To find the biaxial strain in the (0001) plane for which the band gap of Al2GaInO6 (R3) equals 2.775 eV within 0.009 eV, we run a series of PBE+D3(BJ) calculations in CP2K 2026.2. We used crystal structures relaxed earlier with PBE. We can run calculations at -0.5, 0, +0.5 and +1 %, and at no other settings.

Our first run is at 0 % and gives 2.838 eV. This is too high, and a single run does not show which way to go, so a second run follows at +1 %. It gives 2.712 eV.

A linear estimate from the last two results puts the target near +0.50 %. We therefore run at +0.5 %, the closest available setting, and obtain 2.777 eV. This is close enough to the target of 2.775 eV, within the tolerance, and the search ends after three runs.